For ZnTe (zinc blende), the density is to reach 5.581 g/cm³, within 0.020 g/cm³. The share of Te replaced by Se needed for this is found with Stillinger-Weber calculations in LAMMPS 22 Jul 2025. Values can be obtained at 0, 25, 50, 75 and 100 %, but not in between.

The first setting is 100 %. It gives 5.263 g/cm³. The opening run used the extreme setting at one end. Its result was too low. So the search moves inward to 75 %. This gives 5.345 g/cm³. A linear estimate from the last two runs puts the target near 3 %. The closest available setting is 0 %, which gives 5.644 g/cm³. A straight line through the last two runs reaches the target at about 16 %. The nearest setting available is 25 %. It gives 5.583 g/cm³. This meets the target of 5.581 g/cm³ within the tolerance. The search is complete.

For reference, the runs are listed below in the order in which they were made.

| share replaced (%) | density (g/cm³) |
|---|---|
| 100 | 5.263 |
| 75 | 5.345 |
| 0 | 5.644 |
| 25 | 5.583 |